### Finding a crystal with a chosen volume per atom among crystals of space group Pmmm that contain silicon

Using SCAN calculations in VASP 6.6.1, one crystal at a time, we look among 9 crystals of space group Pmmm that contain silicon for a volume per atom of 13.7 Å³, within 0.2 Å³.

Before any calculation, the mean atomic mass of all candidates is known. It is listed below.

```
candidate   mean atomic mass (u)
Pd2Pt2SiGe                 117.3
SnSiO4                      35.1
TiNbSi2                     49.2
VWSi2                       72.7
TiTaSi2                     71.2
VMoSi2                      50.8
TaVSi2                      72.0
SiGeSn2O8                   38.8
HfVSi2                      71.4
```

The search is guided by a trend seen in earlier results for crystals of space group Pmmm that contain silicon. In these, the ones with a higher mean atomic mass mostly have a larger volume per atom as well.

The search opens with TiNbSi2, whose volume per atom is 15.1 Å³. The value lies above the target, so the next candidate should have a lower mean atomic mass. We take SnSiO4, with 35.1 u, and obtain 10.0 Å³. The value lies below the target, so the next candidate should have a higher mean atomic mass. We take SiGeSn2O8, with 38.8 u, and obtain 10.4 Å³. Having completed three runs, we can state the outcome of the exercise. The rule of the search, read against the results obtained, requires a mean atomic mass between 38.8 u and 49.2 u if the crystal is to reach 13.7 Å³. Since none of the remaining candidates has a mean atomic mass in that range, the search stops here without a match, the nearest result being 15.1 Å³ for TiNbSi2.